## The band gap of crystals of three elements and the search for a wanted value

This section follows a search among 13 crystals of three elements for a band gap of 3.643 eV, within 0.200 eV, in which the candidates are calculated one at a time with mBJ in VASP 6.6.1. The crystal structures used here had been relaxed beforehand with HSE06.

The table below lists the mean atomic mass, already known, for each of the candidates.

\begin{tabular}{lr}
\hline
candidate & mean atomic mass (u) \\
\hline
HfGeO3 (cubic perovskite) & 59.82 \\
Mg3ZnSe4 (P-43m) & 56.77 \\
Ca6SeS5 (P-62m) & 39.98 \\
GeSnO3 (cubic perovskite) & 47.87 \\
Li2CO3 (P6\_3/mmc) & 12.31 \\
MgSiO3 (R-3) & 20.08 \\
SnSeS (Pc) & 76.58 \\
CaPb2O5 (C2/c) & 66.81 \\
AlAgSe2 (R-3m) & 73.20 \\
NbTlO4 (P2/c) & 60.21 \\
YInO3 (R3c) & 50.34 \\
CuInS2 (I-42d) & 60.62 \\
NbInO4 (P2/c) & 45.29 \\
\hline
\end{tabular}

Earlier results for crystals of three elements show that those with a higher mean atomic mass mostly have a smaller band gap. This guides the choice among the candidates. The search starts with NbTlO4, and the result is 3.267 eV. To raise the result, a crystal with a lower mean atomic mass is chosen, namely Mg3ZnSe4 at 56.77 u, and it yields 3.545 eV. This meets the target 3.643 eV within the tolerance, and the search among the crystals concludes after two runs.